Matching a target maximum zone-centre phonon frequency without LO shift within crystals of space group R3c

Search among 9 crystals of space group R3c for a maximum zone-centre phonon frequency without LO shift of 327.93 cm⁻¹ within 10.00 cm⁻¹, calculating one candidate at a time with MACE-MPA-0 in MACE.

The mean nearest-neighbour distance of each candidate is known from earlier calculations.

```
candidate  mean nearest-neighbour distance (Å)
CuSnO3                                  2.0638
VAgS3                                   2.2950
CrGaO3                                  1.9509
YInO3                                   2.1818
GaInO3                                  1.9973
YScO3                                   2.1189
GaInSe3                                 2.5152
NaNbO3                                  2.0153
GaInS3                                  2.4075
```

Among crystals of space group R3c, a larger mean nearest-neighbour distance has mostly gone with a lower maximum zone-centre phonon frequency without LO shift in earlier results. The choice follows this.

The first candidate, CrGaO3, gives 695.63 cm⁻¹. To bring the result down, VAgS3 was tried, having a larger mean nearest-neighbour distance of 2.2950 Å. It gives 328.00 cm⁻¹. This crystal meets the target of 327.93 cm⁻¹ within tolerance. Search ends.